The question here is which pressure brings the lattice parameter a of LiCd2Ge (F-43m) to 6.61 Å, with a tolerance of 0.01 Å. The runs were done with r2SCAN in GPAW 26.7.0. The set of possible settings is limited to 0, 1.5, 3 and 4.5 GPa.

The first run, at 0 GPa, gives 6.77 Å. Our value is too high. It is known that pressure usually shortens the lattice parameters. Following that, we try 1.5 GPa and obtain 6.71 Å.

A linear estimate from the last two runs puts the target near 4.0 GPa. We run at 4.5 GPa, the closest setting available, and get 6.61 Å. That is within the tolerance, which ends the search after three runs.